Finding the biaxial strain in the (100) plane that gives Zn3BeCd4Te8 (Pm) the wanted strain normal to the plane

Goal: find the biaxial strain in the (100) plane at which the strain normal to the plane of Zn3BeCd4Te8 (Pm) is -1.8 %, give or take 0.2 %. The calculations are done with LDA in the unnamed plane-wave code. Only a fixed set of settings is available for runs, namely -2, -1, +1 and +2 %.

We start at +1 % and get -0.9 %. Given that a crystal that is stretched in a plane usually gets thinner across it, and with the last value too high, the search moves on to +2 %. That run gives -1.7 %. With that, the result is inside the tolerance and no further runs are needed.